Which of 14 films that contain bromine has an ionisation energy of 5.2 eV, within 0.1 eV? We calculate the ionisation energy one candidate at a time with HSE06@PBE in GPAW. All structures come from a prior relaxation with PBEsol.

Earlier calculations give the band gap for every candidate, as the following table shows.

\begin{tabular}{lrrr}
\hline
candidate & crystal structure & film & band gap (eV) \\
\hline
Ca2BrN(11-20) & R-3m & 3.7 Å & 2.0 \\
CsSrBr3(100) & Pnma & 8.4 Å & 5.4 \\
Cs3I2Br(110) & P4/mmm & 9.4 Å & 4.5 \\
Ba3BrCl5(10-10) & – & 14 Å, Br at the surface & 5.7 \\
AgBi2S3Br(010) & P2\_1/m & 8.0 Å & 1.8 \\
In2PBr(100) & Pmn2\_1 & 8.3 Å & 1.0 \\
NaAgBrCl(11-20) & R3m & 6.1 Å & 3.9 \\
Na5Br2Cl3(100) & C2/m & 9.1 Å & 5.6 \\
LiBr(001) & rock salt & 8.1 Å & 6.0 \\
Sr2MgH5Br(10-10) & – & 9 Å, Br at the surface & 3.2 \\
YTlBr4(010) & Cmmm & 10.5 Å & 4.4 \\
TlBr(110) & rock salt & 9.3 Å & 3.4 \\
Cs2BrCl(11-20) & R-3m & 7.5 Å & 4.9 \\
CaBrCl(111) & – & 8 Å, Br at the surface & 6.2 \\
\hline
\end{tabular}

Among films that contain bromine, a larger band gap mostly goes with a higher ionisation energy, according to earlier results. This guides which candidate we try.

1. Our first calculation, for NaAgBrCl(11-20), yields 6.3 eV.
2. Too high, so we pick Ca2BrN(11-20), with a smaller band gap of 2.0 eV, and get 3.6 eV.
3. A straight line through the last two results puts the target at a band gap of about 3.1 eV. Of the crystals left, Sr2MgH5Br(10-10) comes nearest, with 3.2 eV. It gives 5.2 eV.

This crystal meets the target of 5.2 eV, so the search ends after three runs.